Among 14 films that contain nitrogen, which has an ionisation energy of 4.5 eV, within 0.1 eV? To find out, we calculated the ionisation energy of one candidate at a time with PBE+D4 in VASP. All structures were taken from an earlier relaxation with PBEsol. The table below gives the band gap for each candidate, as obtained in earlier calculations.

| candidate | crystal structure | film | band gap (eV) |
|---|---|---|---|
| Ga5In2N7(110) | – | 11 Å, In at the surface | 0.233 |
| Ga2PN(100) | Pmn2_1 | 3.5 Å | 2.615 |
| Si2N2O(110) | Cmc2_1 | 4.7 Å | 3.376 |
| AlN(110) | rock salt | 17.2 Å | 1.258 |
| Al2GaP2N(11-20) | P3m1 | 3.6 Å | 1.849 |
| Na2LiN3O6(010) | Imm2 | 15.4 Å | 2.182 |
| InN(11-20) | wurtzite | 5.3 Å | 0.430 |
| BaSrNF(11-20) | R3m | 7.7 Å | 0.656 |
| Al2Ga5N7(110) | – | 11 Å, Al at the surface | 1.661 |
| Ga5B2N7(110) | – | 11 Å, B at the surface | 1.324 |
| Ca2BrN(11-20) | R-3m | 5.5 Å | 0.576 |
| GaN(110) | – | 11 Å, Ga at the surface | 1.576 |
| CsLaCdN2(100) | Cmc2_1 | 7.4 Å | 0.298 |
| In2AsN(110) | – | 9 Å, N at the surface | 0.164 |

In earlier results for films that contain nitrogen, the band gap and the ionisation energy mostly rise together, so that a larger band gap goes with a higher ionisation energy. We use this to pick candidates.

A first calculation for BaSrNF(11-20) gives 2.1 eV. This is below the target, so we turned to Na2LiN3O6(010), whose band gap of 2.182 eV is larger. Its result is 5.0 eV. A straight line through the last two results puts the target at a band gap of about 1.919 eV. Of the candidates left, Al2GaP2N(11-20) comes nearest (1.849 eV), and it gives 5.6 eV. With Al2GaP2N(11-20), the result went the wrong way, which means the band gap is not all that counts. We nevertheless continue the search. Since the result is too high, we moved to a smaller band gap and calculated AlN(110) (1.258 eV), obtaining 4.5 eV. This crystal is the one we were looking for, and the search ends here.